### Biaxial strain in the (001) plane as a route to a target in-plane stress in YNiSb (half-Heusler)

The aim is to find the biaxial strain in the (001) plane at which YNiSb (half-Heusler) has an in-plane stress of 3.8 GPa, within 0.4 GPa. Each run is an LDA calculation in VASP 6.6.1. Runs can only be done at -1.6, -0.8, +0.8 and +1.6 %.

The first run, at -0.8 %, gives -2.1 GPa. The current result is too low, and more stretching needs more tensile stress. The search therefore continues with +1.6 %, which gives 3.7 GPa. This is within the tolerance, and the search ends after two runs.